Identification of a crystal with a given minimum direct gap among sheets that contain bismuth

It was to be determined which of 12 sheets that contain bismuth has a minimum direct gap of 1.26 eV within 0.04 eV. Candidates were calculated one after the other using CP2K at the PBE+D3 level. The table below gives the mean nearest-neighbour distance of each candidate, as obtained in earlier calculations.

```
candidate            form  mean nearest-neighbour distance (Å)
BiSbSe3      single layer                                2.861
Bi2S3        single layer                                2.805
Bi3AsTe4SeS  single layer                                2.905
BiSbS3       single layer                                2.728
Bi2TeSeS     single layer                                2.923
InBi2SbS6    single layer                                2.587
InBi3Te4SeS  single layer                                2.938
Bi3SbTe4SeS  single layer                                2.982
Bi2Se2S      single layer                                2.899
Bi3SbTe6         2 layers                                3.092
BiSbTe2Se        2 layers                                3.020
Bi2Te3           2 layers                                3.126
```

Since, for sheets that contain bismuth, a larger mean nearest-neighbour distance has mostly been accompanied by a smaller minimum direct gap in earlier results, candidates are chosen with this in view. A first calculation for Bi2Te3 gave 0.58 eV. The value falls short of the target. Accordingly, Bi2S3, whose mean nearest-neighbour distance is smaller at 2.805 Å, was calculated next and yielded 1.47 eV. A linear estimate from the last two results indicated a mean nearest-neighbour distance of about 2.881 Å. The nearest remaining candidate, Bi2Se2S (2.899 Å), yielded 1.26 eV. This crystal is therefore the one that was sought, and the search is ended.